For Mg2GeSnN4 (Pc), the biaxial strain in the (100) plane is varied until the band gap reaches 2.87 eV within 0.01 eV. Each run is an mBJ calculation in VASP. The geometries come from an earlier relaxation with PBE. Results are available for -0.75, 0, +0.75 and +1.5 %, and nowhere in between.

Starting at 0 % gives a value of 2.95 eV.

One run cannot show the direction, and this one came out too high. The next run, at −0.75 %, gives 2.98 eV.

Drawing a straight line through the last two results puts the target near +2.00 %. The closest setting on offer, +1.5 %, gives 2.77 eV.

Following a straight line through the last two points, the target should be reached near +0.43 %. At +0.75 %, the closest available setting, the result is 2.87 eV.

The run at +0.75 % meets the target with 2.87 eV. In total, four runs were needed.